We search 14 crystals of the Cu3Au type for a bulk modulus of 237 GPa, within 8 GPa. Each candidate is calculated in turn with PBE in VASP 6.6.1.

For each candidate, the mean nearest-neighbour distance is known from earlier work. The table collects these results.

| candidate | mean nearest-neighbour distance (Å) |
|---|---|
| CoTc3 | 2.66 |
| Mn3Pt | 2.58 |
| FePt3 | 2.76 |
| NiPt3 | 2.74 |
| YGa3 | 3.03 |
| GaFe3 | 2.59 |
| Zn3Au | 2.80 |
| VPd3 | 2.76 |
| YAl3 | 3.01 |
| YIn3 | 3.29 |
| ScPd3 | 2.83 |
| LaIn3 | 3.39 |
| ZrZn3 | 2.88 |
| Fe3Sn | 2.70 |

For crystals of the Cu3Au type, a larger mean nearest-neighbour distance mostly goes with a lower bulk modulus. The search uses this trend to pick candidates.

The search begins with FePt3, which gives a bulk modulus of 228 GPa. The result is too low. We turn to a smaller mean nearest-neighbour distance and choose NiPt3 (2.74 Å). It yields 233 GPa. The crystal matches the target within the tolerance. The search ends.